The target was a work function of 4.082 eV, within 0.040 eV. The candidates were 10 films that contain silicon. I calculated one at a time, with PBEsol in the unnamed plane-wave code. Here is the mean nearest-neighbour distance of each candidate from earlier calculations.

| candidate | crystal structure | film | mean nearest-neighbour distance (Å) |
|---|---|---|---|
| NiPtSiGe(010) | P2_1/m | 5.3 Å | 2.3051 |
| Hf13Ta2Si10(101) | – | 8 Å, Ta at the surface | 2.5827 |
| HfNi2Si2(100) | I4/mmm | 7.4 Å | 2.3344 |
| YNi2Si2(100) | I4/mmm | 7.9 Å | 2.3654 |
| Ni4SiGe(010) | – | 10 Å, Ge at the surface | 2.3046 |
| Hf3Si2(101) | P4/mbm | 4.8 Å | 2.6109 |
| ThSi2(110) | I4_1/amd | 4.3 Å | 2.6185 |
| Mg2Si(311) | antifluorite | 22.9 Å | 2.6644 |
| Si5C3(11-20) | P3m1 | 4.8 Å | 1.8227 |
| YCu2Si2(100) | – | 8 Å, Cu at the surface | 2.4494 |

Among films that contain silicon, a larger mean nearest-neighbour distance mostly goes with a smaller work function. That guides the choice here.

I started with ThSi2(110), which gave 3.713 eV. That falls short. A crystal with a smaller mean nearest-neighbour distance should help, so I ran YNi2Si2(100), whose mean nearest-neighbour distance is 2.3654 Å. It gave 4.239 eV. A straight line through the two latest results hits the target at a mean nearest-neighbour distance of about 2.4409 Å. The best match left is YCu2Si2(100), at 2.4494 Å, and it gave 4.222 eV. The value was too high, so the next candidate needed a larger mean nearest-neighbour distance. Hf13Ta2Si10(101) has 2.5827 Å. Its result was 4.088 eV. Hf13Ta2Si10(101) comes out at 4.088 eV, which meets the target. That took four runs.